Which biaxial strain in the (111) plane gives LiAl (Fd-3m) an in-plane stress of 2.5 GPa, to within 0.3 GPa? Calculations with MACE-MPA-0 in MACE 0.3.16 are used to find out. Consider only -2, -1, +1 and +2 %, since runs at any other setting are not possible here.

A first calculation at -2 % gives -2.9 GPa. The value so far is too low. Since more stretching needs more tensile stress, the next setting is -1 %. It gives -1.4 GPa.

A straight line through the last two runs reaches the target at about +1.6 %. The nearest available setting is +2 %, which gives 2.4 GPa. The value 2.4 GPa at +2 % satisfies the condition. The search ends after three runs.